### Search over biaxial strain in the (010) plane for the in-plane stress of HfTiGe2O8 (C2/m)

The question was at which biaxial strain in the (010) plane the in-plane stress of HfTiGe2O8 (C2/m) reached 5.7 GPa, within 0.7 GPa. It was answered with PET-OMat-S calculations in UPET. Runs were available for -2, -1, +1 and +2 %, and only for these.

The search began at −2 %, which gave −7.4 GPa. +1 % was run next and gave 3.2 GPa. It lay on the side indicated by physics, since more stretching needs more tensile stress and the value so far had been too low.

A straight line through the last two runs reached the target at about +1.7 %. The nearest available setting was +2 %, which gave 6.2 GPa. This was within the tolerance, and the search ended after three runs.